### A target maximum atomic spin moment: choosing among films with (10-10) faces

The task: among 11 films with (10-10) faces, find one with a maximum atomic spin moment of 2.31 μB, within 0.10 μB. Each candidate takes a PBEsol calculation in Quantum ESPRESSO, run one after another. We start from the density of states near the Fermi level values of the candidates, which come from earlier calculations:

| candidate | crystal structure | film | DOS within 0.2 eV of the Fermi level (states/eV per atom) |
|---|---|---|---|
| CrTe(10-10) | – | 10 Å, Te at the surface | 0.589 |
| CsKRhF6(10-10) | – | 10 Å, Cs at the surface | 0.815 |
| Mn5Ni2Pd3Ge5(10-10) | – | 10 Å, Ni at the surface | 0.523 |
| VPtSi(10-10) | P6_3/mmc | 3.6 Å | 1.088 |
| NiPd(10-10) | P-3m1 | 9.2 Å | 1.617 |
| NbMnP2(10-10) | P-3m1 | 11.3 Å | 0.670 |
| MnPdGe(10-10) | P-62m | 16.2 Å | 0.420 |
| Fe5Ge3Sn2(10-10) | – | 7 Å, Sn at the surface | 0.864 |
| CrFeTe2(10-10) | P-3m1 | 6.9 Å | 0.973 |
| CoRh(10-10) | NiAs type | 4.5 Å | 1.308 |
| CrFe2(10-10) | P-3m1 | 13.7 Å | 1.023 |

Among films with (10-10) faces, a higher density of states near the Fermi level mostly goes with a smaller maximum atomic spin moment, according to earlier results. This helps us choose.

We start with MnPdGe(10-10). Its maximum atomic spin moment comes out as 3.53 μB. Since the value is too high, the next candidate has a higher density of states near the Fermi level: CsKRhF6(10-10) with 0.815 states/eV per atom, giving 0.52 μB. Fitting a straight line to the last two points suggests a density of states near the Fermi level of about 0.580 states/eV per atom. The candidate closest to that is CrTe(10-10) (0.589 states/eV per atom): 3.53 μB. The last two results give a linear estimate of about 0.681 states/eV per atom for the density of states near the Fermi level. Of the remaining crystals, NbMnP2(10-10), at 0.670 states/eV per atom, is nearest, and it gives 2.41 μB. That matches 2.31 μB closely enough, and we have found our crystal.